My aim is a crystal among 11 crystals that contain zinc with a band gap of 3.9 eV, give or take 0.1 eV. I run HSE06 calculations in the unnamed code for one candidate after another. The crystal structures used here had already been relaxed with r2SCAN before I ran these calculations.

The mean atomic mass of each candidate is already known and is listed below.

| candidate | structure | mean atomic mass (u) |
|---|---|---|
| ZrTi2Zn3N6 | P31m | 38.93 |
| Zn2CdS3 | Imm2 | 56.56 |
| Zn2AlAgS2O2 | Fmm2 | 45.22 |
| Zn2Si2AsP3 | C2 | 44.35 |
| ZnTe | wurtzite | 96.49 |
| HfZnCu2S4 | I-42m | 62.40 |
| Zn5Hg2Te6Se | Imm2 | 112.33 |
| ZnSiAsP | I2_12_12_1 | 49.84 |
| ZnGeN2 | Pna2_1 | 41.51 |
| Zn2CdHgSe4 | R3m | 94.96 |
| ZnAlInO4 | Imma | 38.74 |

For crystals that contain zinc, the band gap is mostly smaller where the mean atomic mass is higher, according to earlier results. This guided my choice. The first candidate is ZnGeN2, with a band gap of 3.3 eV. Since the result is too low, I moved to ZnAlInO4, whose mean atomic mass is lower at 38.74 u. The result is 3.9 eV. With this result, I have found the crystal I was looking for, after two runs.